Tuning the lattice parameter c of GeTe (R3m) by share of Ge replaced by Cr

Calculations with MACE-MPA-0 in MACE were used to determine at which share of Ge replaced by Cr the lattice parameter c of GeTe (R3m) came to 10.89 Å, within 0.01 Å. Runs were possible at 0, 3.7, 6.25 and 12.5 % and at no intermediate or further settings.

Starting at 6.25 %, the first result was 10.99 Å. The value lay above the target, but one run did not indicate the direction of change. A second run at 0 % gave 11.13 Å. Drawing a straight line through the last two results placed the target near 10.7 %. The closest setting available was 12.5 %, and it gave 10.88 Å. That value was close enough to 10.89 Å, and no further runs were made. In total the search took three runs.